What pressure puts the lattice parameter b of FeNiPdPt (Pmmm) at 3.757 Å? Within 0.005 Å is good enough. We try settings one by one with PET-OMat-S in UPET. The choices are 0, 4, 8 and 16 GPa. Those are the only settings we can run.

We start at 16 GPa. That gives 3.743 Å. The last value was too low. We know pressure usually shortens the lattice parameters. That tells us the side to search. 8 GPa is next, and it gives 3.767 Å. No setting hits the target. 3.757 Å falls between the results of 8 GPa and 16 GPa, which are neighbours. Both miss the tolerance. 8 GPa comes closest, at 3.767 Å. Drawing a line between them, we would hit the target near 11.3 GPa.